At what biaxial strain in the (001) plane does the maximum atomic spin moment of VBe12 (I4/mmm) come to 0.223 μB, within 0.008 μB? Calculations with PBEsol in VASP will settle this. It is worth stating the constraint explicitly: the only settings available for runs are -1, -0.5, 0, +0.5 and +1 %.

At +0.5 %, the starting point, the result is 0.360 μB. The value is above the target. With a single point the direction is not yet known, so a second run follows at 0 %. It gives 0.324 μB. Treating the last two runs as lying on a straight line, the target falls at about -1.40 %. At -1 %, the nearest available setting, we find 0.218 μB. That meets the tolerance, and we can stop after three runs.